Among 12 crystals of space group P-3m1, we seek one with a minimum direct gap of 1.013 eV to within 0.030 eV, calculating the minimum direct gap with HSE06 in VASP 6.6.1 for one candidate at a time. The geometries used here were obtained from earlier relaxations with rev-vdW-DF2.

The candidates and their known values of the mean atomic mass are given in the following table.

```
candidate,mean atomic mass (u)
ZnCdSe2,83.93
Ge2As2Te5,103.68
ZnHgSe2,105.98
Sn5Se6S4,79.71
Lu2Ge2O5,63.91
ZnCdTe2,108.25
ZrTi2S6,42.15
In2Pb2Se5,115.43
ZnHgS2,82.52
Ba2Bi2Se5,120.83
Pb2Bi2Se5,136.36
Sc2Ge2S5,43.94
```

In the case of crystals of space group P-3m1, earlier work shows that a higher mean atomic mass is largely associated with a smaller minimum direct gap, and the search is steered accordingly. The search starts with ZnHgS2, yielding 1.517 eV. The result is above the target, so Ba2Bi2Se5, with a higher mean atomic mass of 120.83 u, is calculated next and gives 1.031 eV. As this matches the target within the tolerance, the crystal sought has been found and the search terminates.